### Screening crystals that contain arsenic by mean nearest-neighbour distance

Using RPBE in GPAW, I calculate the mean nearest-neighbour distance of one candidate at a time until one of 10 crystals that contain arsenic reaches 2.44 Å, within 0.01 Å. The following list shows the mean atomic mass of all candidates, which is available before the search begins.

| candidate | structure | mean atomic mass (u) |
|---|---|---|
| Ga2SbAs | P3m1 | 84.0 |
| Al2GaInSb2As2 | Pm | 79.0 |
| GaInAs2 | P3m1 | 83.6 |
| Al2AsP | Ima2 | 40.0 |
| InBAs2 | P3m1 | 68.9 |
| Al2AsP | P-4m2 | 40.0 |
| AlGa2SbAs2 | Imm2 | 73.0 |
| Al2SbAs | P3m1 | 62.7 |
| Li2Zn2AsP | P-4m2 | 41.8 |
| SrAuAs | P6_3/mmc | 119.8 |

Among crystals that contain arsenic, a higher mean atomic mass mostly goes with a larger mean nearest-neighbour distance, as earlier results show. This tells me which candidate to try.

For Ga2SbAs, the first crystal I calculate, the result is 2.58 Å.

Since the value is too high, I choose a crystal with a lower mean atomic mass, namely Al2SbAs at 62.7 u. Its result is 2.56 Å.

The result lies above the target. Next I take Li2Zn2AsP, with a lower mean atomic mass of 41.8 u, and obtain 2.55 Å.

Too high, so the next candidate should have a lower mean atomic mass. I pick Al2AsP (Ima2), with 40.0 u, which gives 2.43 Å.

So this is the crystal the search was after, and I stop here.